Tuning the in-plane stress of SiC (R3m) through the biaxial strain in the (0001) plane

The in-plane stress of SiC (R3m) is to be brought to -10.1 GPa, within 1.0 GPa, by choosing the biaxial strain in the (0001) plane. Calculations use PBEsol in VASP. Only the settings -2, -1, +1 and +2 % are available for calculation.

Run 1 is at -2 % and gives -12.9 GPa.

The last result was too low. The relevant physical fact is that more stretching needs more tensile stress. Accordingly, -1 % was chosen next. This run gave -6.2 GPa. The settings -2 % and -1 % are neighbours among those available. The target of -10.1 GPa lies between their results. Neither result is within the tolerance. The closer one comes from -2 %, with -12.9 GPa. A straight line between the two results reaches the target at about -1.6 %.